### Finding the share of Se replaced by S that gives ZnSe (wurtzite) a chosen lattice parameter c

The aim here is to find the share of Se replaced by S at which ZnSe (wurtzite) has a lattice parameter c of 6.4541 Å, within 0.0200 Å. The lattice parameter c was calculated with Stillinger-Weber in LAMMPS. Only the settings 0, 25, 50, 75 and 100 % are accessible in these calculations.

At 75 %, the first calculation yields 6.3523 Å.

Because the value is too low and one run gives no direction, we made a second run at 50 %. This yields 6.4081 Å.

The linear estimate based on the last two runs is about 29 %. At 25 %, the nearest setting available, the result is 6.4841 Å.

The target of 6.4541 Å lies between the results for the neighbouring settings 25 % and 50 %, but neither result is within the tolerance. The closest is 25 %, with 6.4841 Å. A straight line between the two results reaches the target at about 35 %.